Calculations with PBEsol in VASP determine the pressure at which the lattice parameter a of YScGaAu (P-43m) comes to 6.86 Å, within 0.01 Å. The available settings are limited to 0, 1.5, 3 and 6 GPa.

The first run, at 6 GPa, gives 6.76 Å.

So far the value was too low. The next setting, 3 GPa, lies on the side indicated by the fact that pressure usually shortens the lattice parameters. Its result was 6.83 Å.

A linear estimate points to roughly 1.7 GPa, so the next run is at the nearest setting, 1.5 GPa. It gives 6.86 Å.

This meets the target of 6.86 Å within the tolerance, and the search stops after three runs.